Using VASP with PBEsol, we look for the biaxial strain in the (10-10) plane at which the in-plane stress of YScInN3 (P3m1) comes to 5.626 GPa, to within 0.600 GPa. Runs are possible only at -1.6, -0.8, +0.8 and +1.6 %.

A first calculation at +0.8 % returns 2.895 GPa.

It is known that more stretching needs more tensile stress. With the current value too low, that points to +1.6 %, and the run there gives 5.538 GPa. The target of 5.626 GPa is met within the tolerance, and the search is complete after two runs.